Which of 10 crystals of four elements has a maximum zone-centre phonon frequency without LO shift of 630 cm⁻¹, within 30 cm⁻¹? The maximum zone-centre phonon frequency without LO shift is calculated for one candidate at a time with SevenNet-0 in SevenNet.

The following table gives the mean atomic mass, which is known for all candidates.

| candidate | structure | mean atomic mass (u) |
|---|---|---|
| KLi2AuO2 | I4mm | 47 |
| FeNiAuPt | Pmmm | 127 |
| Al2CuPSe2 | I-4m2 | 51 |
| Al4SbAs2P | P3m1 | 51 |
| K3TaNb2O9 | Cm | 42 |
| K3NaW2O6 | P-3 | 50 |
| Ge3SnTe3Se | Cm | 100 |
| Ca2ZrRuO6 | C2/m | 37 |
| Mg4SiGeO8 | I-4 | 23 |
| K2TaNbS6 | P4/mmm | 54 |

In crystals of four elements, as earlier results show, those with a higher mean atomic mass mostly have a lower maximum zone-centre phonon frequency without LO shift. The search is directed accordingly.

We start with K2TaNbS6, which gives 336 cm⁻¹.

With the result below the target, we continue with Mg4SiGeO8, whose mean atomic mass is lower at 23 u. It gives 875 cm⁻¹.

From the last two results, a linear estimate suggests a mean atomic mass of about 37 u. We therefore calculate Ca2ZrRuO6, whose mean atomic mass of 37 u is the closest left, and obtain 721 cm⁻¹.

The last two results define a straight line that reaches the target at a mean atomic mass of about 45 u. The nearest candidate still available is KLi2AuO2, with 47 u, and its result is 617 cm⁻¹.

This value agrees with the target of 630 cm⁻¹ within the tolerance, so this crystal is the one looked for.